To find the biaxial strain in the (100) plane giving Y2GeO5 (C2/c) an in-plane stress of -1.5 GPa (tolerance 0.3 GPa), a series of PET-OMat-S calculations was carried out in UPET. Calculations are available only at -2.4, -1.2, +1.2 and +2.4 %.

Starting at +1.2 %, the result is 1.3 GPa. At this stage the result is too high. It is known that more stretching needs more tensile stress, so the search moved to -2.4 %, which gave -3.0 GPa. A straight line through the last two runs reaches the target at about -1.1 %. The nearest available setting is -1.2 %, which gives -1.5 GPa. This lies within the tolerance, so the search ends here.